# Setting the mean nearest-neighbour distance of Hg2SeS (P3m1) through the biaxial strain in the (0001) plane

For Hg2SeS (P3m1), the aim is to find the biaxial strain in the (0001) plane at which the mean nearest-neighbour distance becomes 2.547 Å, within 0.002 Å. This was done with PBEsol, using GPAW. Keep in mind that we can run it at -3.6, -2.4, -1.2 and 0 %, and at no other setting.

Starting at 0 %, the result was 2.580 Å. The value so far is too high. Since stretching a crystal usually moves its atoms apart, the next setting belongs on the side that corrects this, so I tried -1.2 %, which gives 2.568 Å.

A straight line through the last two runs reaches the target at about -3.3 %. The nearest setting available is -3.6 %, which gave 2.546 Å. This result is close enough to 2.547 Å, so no further runs are needed. The search took three runs in total.

Here are all the runs described above, in the order I made them.

| strain (%) | mean nearest-neighbour distance (Å) |
|---|---|
| 0 | 2.580 |
| -1.2 | 2.568 |
| -3.6 | 2.546 |